The question addressed here is which biaxial strain in the (0001) plane gives TaW2N3 (P-6m2) a strain normal to the plane of 1.54 %, with a tolerance of 0.20 %. The answer is obtained from PET-OMAD-S calculations in UPET 0.3.1. Runs can be carried out at -2, -1, +1 and +2 % only.

A first calculation is carried out at +2 %. It gives -1.61 %. With the value too low, the relation that a crystal that is stretched in a plane usually gets thinner across it determines the side on which to continue. The run at -1 % returns 0.85 %. A linear estimate based on the last two results places the target near -1.8 %. The run is made at the closest available setting, -2 %, and yields 1.68 %. The result matches the target within the tolerance, and the workflow stops after three runs.